The task is to find the strain along [001] under uniaxial stress at which MoSiGe (I4mm) has a transverse strain of 0.15 %, within 0.03 %, using PBEsol in VASP. Calculations are available only at the following settings: -1.5, -0.75, +0.75 and +1.5 %.

The first run, at -1.5 %, gives 0.29 %. The result is too high, and because a crystal that is stretched in one direction usually shrinks across it, the next setting is -0.75 %. It yields 0.14 %. The value falls inside the tolerance around the target, 0.15 %, and the search ends.